The question is simple to state: what biaxial strain in the (001) plane gives SiC (Amm2) a minimum optical phonon frequency of 249.10 cm⁻¹, to within 1.00 cm⁻¹? Calculations with non-SCC DFTB in DFTB+ provide the answer. I can only run the calculation at the following settings: 0, +1, +2 and +3 %.

A run at 0 % comes first, and it yields 252.82 cm⁻¹. Since I began at an extreme setting and the value was too high, every remaining candidate lies on one side of it. I therefore move to +1 % and obtain 249.48 cm⁻¹. That meets the tolerance, and the search is complete.